To find the share of Co replaced by Ir that brings the lattice parameter a of CoSn (P6/mmm) to 5.27 Å (within 0.03 Å), I ran a series of PBEsol calculations with the unnamed code. Only the following settings are available for the runs: 0, 33.3, 66.7 and 100 %.

A first calculation at 66.7 % comes out at 5.50 Å. Too high, but a single run doesn't show the trend. A second run at 0 % gives 5.22 Å.

Between 0 % and 66.7 % the value crosses the target, so 33.3 % is next. It comes out at 5.35 Å. Neither 0 % nor 33.3 % is within the tolerance, although the target of 5.27 Å sits between their results and no setting lies between them. The closest result belongs to 0 %: 5.22 Å. A linear estimate places the target at about 13 %.